Searching among crystals that contain scandium for a prescribed phonon-limited hole mobility at 300 K

Which of 10 crystals that contain scandium has a phonon-limited hole mobility at 300 K of 217.6 cm²/(V s), within 30.0 cm²/(V s), is examined here with r2SCAN in VASP 6.6.1, the phonon-limited hole mobility at 300 K being calculated for one candidate at a time. For the mobility, the bands were fitted to HSE06 in VASP, and the electron–phonon couplings come from a GGA in Quantum ESPRESSO.

For each candidate, the band gap obtained in earlier calculations is given in the table below.

| candidate | band gap (eV) |
|---|---|
| ScAuS2 (R-3m) | 1.427 |
| YSc2InN4 (Cm) | 1.372 |
| ScPdSb (half-Heusler) | 0.342 |
| NaScS2 (R-3m) | 2.062 |
| Sc2AlInN4 (Cm) | 1.705 |
| Sc2AlInN4 (P3m1) | 2.111 |
| ScPdAs (half-Heusler) | 0.564 |
| Sc3GaN4 (Cmmm) | 0.905 |
| ScAuGe (half-Heusler) | 0.381 |
| ScRhTe (half-Heusler) | 0.794 |

Among crystals that contain scandium, a larger band gap has been found in earlier results to go mostly with a lower phonon-limited hole mobility at 300 K, and the selection was guided accordingly. For Sc2AlInN4 (P3m1), the first crystal calculated, the phonon-limited hole mobility at 300 K comes out as 20.9 cm²/(V s). The result lies below the target. Accordingly, Sc2AlInN4 (Cm), whose band gap of 1.705 eV is smaller, is calculated next and gives 94.4 cm²/(V s). A linear estimate from the two most recent results suggests a band gap of roughly 1.024 eV. The closest candidate left is Sc3GaN4, at 0.905 eV, which yields 207.6 cm²/(V s). The target of 217.6 cm²/(V s) is reached within the tolerance, and the search was completed after three runs with this crystal.